At which biaxial strain in the (100) plane does Cd3Br4Cl2 (P-1) attain a mean nearest-neighbour distance of 2.695 Å, to within 0.001 Å? This was determined from MACE-MPA-0+D3(BJ) calculations performed with MACE. Calculations are available only at the following settings: -3.6, -2.4, -1.2 and 0 %.

The first run, at −1.2 %, gives 2.711 Å. Because stretching a crystal usually moves its atoms apart, a value that is too high indicates on which side the target lies. The next run was therefore made at −2.4 % and yielded 2.703 Å. The straight line through the last two points meets the target at roughly −3.6 %. We therefore ran −3.6 %, the nearest available setting, and obtained 2.695 Å. This agrees with the target of 2.695 Å within the tolerance, and the search ends after three runs.